The task is to find the shear strain between [001] and [110] at which AlAs (zinc blende) has a band gap of 1.19 eV, to within 0.01 eV. Calculations with PBEsol, performed in VASP, provide the answer. Runs are available at 0, +1.2, +2.4 and +3.6 % and at no other settings.

Starting at 0 %, the value comes out as 1.34 eV. An initial value above the target, obtained at the limit of the range, left settings on only one side to try. Next was +2.4 %: 1.22 eV. The last step went in the right direction but not far enough, so the next run is made further on, at +3.6 %. It gives 1.15 eV. No available setting meets the tolerance. The target of 1.19 eV falls between the results for the neighbouring settings +2.4 % and +3.6 %, and the closest result is that of +2.4 %, namely 1.22 eV. Linear interpolation between the two places the target at about +2.9 %.